Among 11 crystals that contain fluorine, which one has an effective electron mass of 0.828 mₑ to within 0.010 mₑ? I find out by calculating candidates one by one with LDA, in VASP.

The minimum direct gap of each candidate is known from earlier calculations and is listed below.

| candidate | structure | minimum direct gap (eV) |
|---|---|---|
| KZnCO3F | P-6m2 | 1.458 |
| ZnHgF4 | Cmmm | 1.144 |
| KCdCO3F | P-6m2 | 2.003 |
| NaInF4 | R-3m | 4.417 |
| NaZnCO3F | P-6m2 | 2.108 |
| MgZnF4 | Cmmm | 4.919 |
| Cs2HfF6 | P-3m1 | 7.495 |
| Cs2AgBiF6 | Fm-3m | 3.207 |
| RbZnCO3F | P-6m2 | 1.089 |
| NaTlF4 | R-3m | 3.100 |
| Cs2NaAlF6 | Fm-3m | 7.386 |

I choose candidates with the help of earlier results for crystals that contain fluorine: in these, the minimum direct gap and the effective electron mass mostly rise together, so a larger minimum direct gap points to a larger effective electron mass.

1. Beginning with KZnCO3F, I get 0.396 mₑ.
2. The value falls short of the target. Next comes Cs2HfF6, with a larger minimum direct gap of 7.495 eV, and it gives 0.833 mₑ.

The search is complete after two runs, since this is the crystal sought.